**Which biaxial strain in the (0001) plane gives HfS2 (CdI2 type) the band gap I want**

At which biaxial strain in the (0001) plane does the band gap of HfS2 (CdI2 type) reach 0.70 eV, within 0.01 eV? I answered this with PBEsol calculations in GPAW. I used structures that had already been relaxed with PBE+D3(BJ). Runs are possible at -0.8, 0, +0.8 and +1.6 % and at no other settings.

First run: 0 %, result 0.75 eV. Too high so far. With only one point the direction is unclear, so the second run is at +0.8 %, giving 0.80 eV.

A straight line through the last two runs reaches the target at about -0.80 %. The nearest setting available is -0.8 %, which gives 0.70 eV. The target of 0.70 eV is met within the tolerance, and the search stops.

All runs mentioned so far, in the order I made them:

```
strain (%)  band gap (eV)
0                    0.75
0.8                  0.80
-0.8                 0.70
```